### A target effective electron mass: choosing among crystals that contain tellurium

Here the search runs over crystals, not settings: 10 crystals that contain tellurium, each calculated in turn with LDA in GPAW 26.7.0, until one has an effective electron mass of 0.04 mₑ within 0.01 mₑ. The structures themselves were relaxed with PBEsol, not with the method used for the values.

Each candidate's band gap is known from earlier calculations and is shown below.

```
candidate	structure	band gap (eV)
KLiCdTe2	I-4m2	1.193
MgAg2SiTe4	I-4	0.723
BeTeO4	I-4	2.699
Mg2ZnCdTe4	Cm	1.274
MgZnCdTe3	P6_3mc	0.859
MgCd5TeSe5	Cm	0.448
Zn3Te2S	I-4m2	0.918
Cd3Te2S	I-4m2	0.362
RbLuTe2	R-3m	1.136
Ba2GeTe3	P-3m1	0.552
```

We can use a trend from earlier results: in crystals that contain tellurium, a larger band gap usually comes with a larger effective electron mass.

Candidate one is MgCd5TeSe5, and its effective electron mass is 0.06 mₑ. That is too high, so the next crystal should have a smaller band gap: Cd3Te2S, with 0.362 eV. It gives 0.04 mₑ. This crystal meets the target within the tolerance, and the search ends after two runs.